Screening of crystals that contain oxygen for a target volume per atom

Calculations with PET-OMat-S in UPET 0.3.1 were run one candidate at a time to find which of 10 crystals that contain oxygen gives a volume per atom of 17.6 Å³ within 0.3 Å³. For all candidates, the mean atomic mass was available beforehand, as listed below.

```
candidate  structure  mean atomic mass (u)
Ba2ZrO4       I4/mmm                  61.4
TaNb3N4O4         P1                  48.3
ScMn2InO6      P-3m1                  36.6
HfTi3O8           Pm                  37.5
FeNi2SbO6         R3                  39.1
BaSrTi2O6      Fm-3m                  41.7
Cu4SiSnO8       P2/m                  37.8
YGaIn2O6       P-6m2                  48.4
TiBO3           R-3c                  21.3
TiO2        fluorite                  26.6
```

Among crystals that contain oxygen, earlier data showed mean atomic mass and volume per atom mostly rising together: a higher mean atomic mass usually meant a larger volume per atom. Candidates were picked accordingly. The search started with ScMn2InO6, which gave 11.9 Å³. Since the value fell short of the target, Ba2ZrO4 was chosen for its higher mean atomic mass of 61.4 u. The result was 17.4 Å³. This crystal satisfied the criterion, and the search was closed.